In this example, the biaxial strain in the (0001) plane is sought at which the strain normal to the plane of HfTiMn2O6 (R3) reaches -0.53 %, within 0.10 %. The question is answered by calculations with LDA in VASP. For this question, the settings at which runs can be carried out are -1, -0.5, +0.5 and +1 %, and no others.

A value of -1.03 % is found in the first run, which is made at +1 %. A value that is too low has been obtained. As a crystal that is stretched in a plane usually gets thinner across it, the next run is made at +0.5 %. This run yields -0.52 %. The required accuracy has been reached, and the search is finished with two runs.